Our task is to locate the biaxial strain in the (10-10) plane that brings the band gap of AlInS3 (P6_3/mmc) to 1.09 eV, within 0.01 eV, by means of PBEsol calculations in GPAW 26.7.0. Only the settings -2, -1, 0, +1 and +2 % may be used for runs. Intermediate values are not accessible.

At 0 %, the initial run gives 1.04 eV. Because the value is too low and its dependence on the setting is not yet known, a second run follows at −2 %. It gives 1.09 eV. This value is close enough to 1.09 eV, and the search is complete after two runs.